## A search of crystals of the CsCl type for a chosen volume per atom

A volume per atom of 11.69 Å³, within 0.20 Å³, is sought among 11 crystals of the CsCl type. The volume per atom of each candidate is obtained separately from a WC calculation in Quantum ESPRESSO 7.5. The following table lists the candidates with the mean atomic mass of each, taken as known.

| candidate | mean atomic mass (u) |
|---|---|
| ZnAg | 86.6 |
| MnAl | 41.0 |
| ZnCu | 64.5 |
| AlPt | 111.0 |
| ZnAu | 131.2 |
| TaAl | 104.0 |
| AlCo | 43.0 |
| LaAg | 123.4 |
| NbV | 71.9 |
| MgAg | 66.1 |
| AlNi | 42.8 |

The choice is guided by earlier results for crystals of the CsCl type, in which the mean atomic mass and the volume per atom mostly rise together.

1. The crystal ZnCu comes first, and its volume per atom turns out to be 12.29 Å³.
2. As the result is too high, the search moves to a lower mean atomic mass and takes AlNi (42.8 u), which comes out at 11.75 Å³.

The value is close enough to the target of 11.69 Å³, so the search ends with this crystal.